# Finding a crystal among crystals of space group Pmn2_1 that has the wanted isotopically pure lattice thermal conductivity at 300 K

We looked for a crystal with an isotopically pure lattice thermal conductivity at 300 K of 12.86 W/(m K), give or take 2.00 W/(m K), among 8 crystals of space group Pmn2_1. Candidates were calculated one by one with r2SCAN in the unnamed code. For each candidate, the mean atomic mass is already available:

```
candidate  mean atomic mass (u)
ZnCdTe2                     108
GaAlP2                       40
InAlSb2                      96
GaAlN2                       31
GaAlSb2                      85
GaAlAs2                      62
ZnBeSe2                      58
ZnCdO2                       52
```

In earlier results for crystals of space group Pmn2_1, the ones with a higher mean atomic mass have mostly had a lower isotopically pure lattice thermal conductivity at 300 K. We use this to pick the next candidate.

The search begins with ZnCdTe2, at 4.86 W/(m K). Since that is too low, we pick InAlSb2, whose mean atomic mass is lower at 96 u. Its result is 13.30 W/(m K). That fits, so the search stops with this crystal.